Among 10 crystals that contain aluminium, I am looking for one with a maximum zone-centre phonon frequency without LO shift of 946.3 cm⁻¹, within 20.0 cm⁻¹. I calculate the maximum zone-centre phonon frequency without LO shift one candidate at a time with PBE+D3(BJ) in the unnamed code. For every candidate I already have the mean atomic mass, given in this table.

| candidate | mean atomic mass (u) |
|---|---|
| Al3Ga5Se8 (P3m1) | 66 |
| AlCuSe2 (R-3m) | 62 |
| Al4Se3S (P3m1) | 47 |
| Al2SeS (P-3m1) | 41 |
| AlS (P6_3mc) | 30 |
| AlCuO2 (P4/mmm) | 31 |
| Al4Te3 (R-3m) | 70 |
| Al2Ga2Se3S (P3m1) | 58 |
| AlB5P3N3 (Amm2) | 18 |
| AlB5P6 (P-6m2) | 22 |

Earlier results for crystals that contain aluminium show that those with a higher mean atomic mass mostly have a lower maximum zone-centre phonon frequency without LO shift, and I used this to guide my choice.

The first candidate is Al4Se3S, with a maximum zone-centre phonon frequency without LO shift of 470.3 cm⁻¹.

Since the result is too low, I moved to AlB5P6, whose mean atomic mass is lower at 22 u. The result is 945.6 cm⁻¹.

This crystal is the one that matches the target of 946.3 cm⁻¹, so the search is complete.